In this example we want to find the biaxial strain in the (100) plane at which the minimum direct gap of SnS2 (I-42d) comes to 1.60 eV, within 0.01 eV. We answer this with calculations using PBE+D3+SOC in SIESTA. The geometry of each crystal was taken from a previous relaxation, which used LDA as its method. Only -4.5, -3, -1.5 and 0 % are available as settings for the runs, and any answer must be chosen from among them.

We begin with a first run at -3 %, which gives 1.70 eV.

The value is above the target. Since one run does not show the direction, we try -4.5 % next and get 1.60 eV.

That result is close enough to the target, 1.60 eV, and the search ends after two runs.